To find the biaxial strain in the (001) plane for which the mean nearest-neighbour distance of Si5Sn (Imm2) equals 2.3666 Å within 0.0010 Å, we run a series of PBEsol calculations in VASP. The choice is restricted to the settings -3, -2, -1 and 0 %, since runs are possible at these values only.

Our first run is at 0 % and gives 2.3838 Å. It is well established that stretching a crystal usually moves its atoms apart. With the current value too high, the sensible next choice is −2 %, and it yields 2.3665 Å. That is within the tolerance, so the search stops here. If we interpolate between the runs, the point where the result equals 2.3666 Å lies near −1.99 %.